# Searching zinc-doped crystals that contain nitrogen for a target change in volume per atom

The search covers 11 zinc-doped crystals that contain nitrogen. The goal is a change in volume per atom of -1.2 %, within 0.3 %. Each candidate is calculated in turn with r2SCAN in VASP 6.6.1.

The distance to the site's neighbours of each candidate is known from earlier calculations. The table lists it.

```
candidate,crystal structure,defect,mean distance to neighbours (Å)
Al5InN6,P31m,"Zn-doped, cell of 36 atoms",2.05
YGa2N3,P3m1,"Zn-doped, cell of 24 atoms",2.08
AlIn3N4,P-43m,"Zn-doped, cell of 32 atoms",2.05
AlN,zinc blende,"Zn-doped, cell of 54 atoms",2.01
CuCSN,P6_3mc,"Zn-doped, cell of 32 atoms",1.99
AlGaB4N6,Pm,"Zn-doped, cell of 24 atoms",1.90
Li3BN2,P4_2/mnm,"Zn-doped, cell of 24 atoms",1.75
InAlN2,R3m,"Zn-doped, cell of 28 atoms",2.01
Ti2AlN,P6_3/mmc,"Zn-doped, cell of 32 atoms",2.90
GaIn5N6,P31m,"Zn-doped, cell of 36 atoms",2.09
AlGa3In4N8,P3m1,"Zn-doped, cell of 48 atoms",2.02
```

For zinc-doped crystals that contain nitrogen, earlier results link distance to the site's neighbours and change in volume per atom. A larger distance to the site's neighbours usually comes with a smaller change in volume per atom. The next candidate is chosen on this basis.

The search starts with Zn-doped AlN. The result is 0.6 %. Since this exceeds the target, the search moves to a larger distance to the site's neighbours. Zn-doped GaIn5N6 has 2.09 Å and gives -1.2 %. This crystal meets the target of -1.2 %. The search stops here.